## A target volume per atom among crystals that contain hafnium

The aim is to find, among 12 crystals that contain hafnium, one with a volume per atom of 16.25 Å³ to within 0.50 Å³. Each candidate was calculated in turn with rev-vdW-DF2 in CP2K. The mean atomic mass is already known for each candidate:

| candidate | mean atomic mass (u) |
|---|---|
| ZrHf4N5 (R-3m) | 87.5 |
| HfSiC2 (P-6m2) | 57.6 |
| HfSiSnC (R3m) | 84.3 |
| HfMoTe2Se2 (P2/m) | 114.6 |
| ZrHfTe2Se2 (P2/m) | 113.8 |
| SrHfO3 (cubic perovskite) | 62.8 |
| ZrHfSe4 (C2/m) | 97.6 |
| ZrHfS4 (C2/m) | 66.3 |
| HfPtSe2S2 (P2/m) | 99.3 |
| HfPtSe4 (P2/m) | 114.9 |
| Hf2Si4Ge3C3 (P3m1) | 60.3 |
| HfCo2Si2 (I4/mmm) | 70.5 |

Among earlier results for crystals that contain hafnium, those with a higher mean atomic mass mostly have a larger volume per atom, which guides the choice here.

The search starts with ZrHfS4, giving 22.18 Å³. The result is above the target, so we moved to HfSiC2, whose mean atomic mass is lower at 57.6 u. It gives 12.96 Å³. A straight line through the last two results puts the target at a mean atomic mass of about 60.7 u. Of those left, Hf2Si4Ge3C3 comes nearest (60.3 u), and it gives 16.34 Å³. This meets the target of 16.25 Å³, so it is the crystal in question.